Screening films that contain aluminium for a target electron affinity

Here is how I searched 10 films that contain aluminium for an electron affinity of 4.70 eV, within 0.06 eV. The runs used LDA in GPAW, one candidate at a time. All crystal structures come from an earlier relaxation with PBE.

Below is what earlier calculations give for the band gap of each candidate.

```
candidate         crystal structure    film  band gap (eV)
KAlF4(100)                    I-4m2  11.0 Å           5.89
ScAlN2(11-20)                  R-3m   9.2 Å           0.88
Al2PN(11-20)                    R3m   7.0 Å           1.27
AlN(110)                zinc blende   7.8 Å           2.28
AlP(110)                zinc blende  11.7 Å           1.20
AlGaIn2P4(11-20)               P3m1  10.1 Å           1.44
Al2SeS(100)                  Pmn2_1   5.6 Å           0.54
AlGaSbP(11-20)                  R3m   6.2 Å           0.15
AlCuSe2(110)                  I-42d  10.0 Å           1.22
Al4GaAsP4(010)                   Cm   7.9 Å           1.25
```

Among films that contain aluminium, a larger band gap mostly goes with a smaller electron affinity. That guides the choice here.

1. AlGaSbP(11-20) came first, with a result of 5.10 eV.
2. That is too high, so I picked a crystal with a larger band gap: AlCuSe2(110), at 1.22 eV. It gave 4.39 eV.
3. The last two results, on a straight line, call for a band gap near 0.75 eV. Among the remaining crystals, ScAlN2(11-20) is closest with 0.88 eV. Its result was 3.21 eV.
4. The result for ScAlN2(11-20) moved away from the target, against the rule of thumb. So band gap isn't all that counts. I carried on with the search. Since the value falls short, a candidate with a smaller band gap comes next. That is Al2SeS(100) (0.54 eV), which gives 4.66 eV.

This one fits, so I stopped here.